I need the biaxial strain in the (110) plane at which KLiSe (P4/nmm) has a band gap of 2.64 eV, with a tolerance of 0.01 eV. To find it I ran PBEsol calculations in GPAW at several settings. My runs are limited to -0.75, 0, +0.75 and +1.5 %.

Starting point: 0 %, with a result of 2.60 eV. Too low. A single run gives no direction, so I added a run at −0.75 % and got 2.64 eV. The result is within tolerance of the target, so no further runs are needed. Total: two runs.